# Crystals that contain titanium screened for a target formation energy

Out of 9 crystals that contain titanium, one with a formation energy of -0.6947 eV/atom is wanted, within 0.1000 eV/atom. The formation energy of each candidate is calculated separately, with PBEsol in VASP. For each candidate, the mean nearest-neighbour distance has been calculated before. These values are collected in the table below.

```
candidate     structure  mean nearest-neighbour distance (Å)
TiPd7             Fm-3m                                2.739
TiGe2SnO8          Cmmm                                1.922
TiPb2O6            C222                                1.911
HfTi2NbO8          Pmmm                                1.995
Ti2NbVO8             Cm                                1.870
TiTa2NbCo8         P3m1                                2.455
Ti2Se         CdI2 type                                2.570
TiMoC2            P-3m1                                2.189
Rb2Ti2Cu2PN3       Fmm2                                2.193
```

The selection is guided by a trend seen in earlier results for crystals that contain titanium: a larger mean nearest-neighbour distance mostly comes with a higher formation energy.

The search begins with TiPd7. Its formation energy is -0.3312 eV/atom. This is too high, so the next candidate has a smaller mean nearest-neighbour distance: Ti2Se, whose mean nearest-neighbour distance is 2.570 Å. It gives -0.6891 eV/atom. This is the crystal the search was looking for.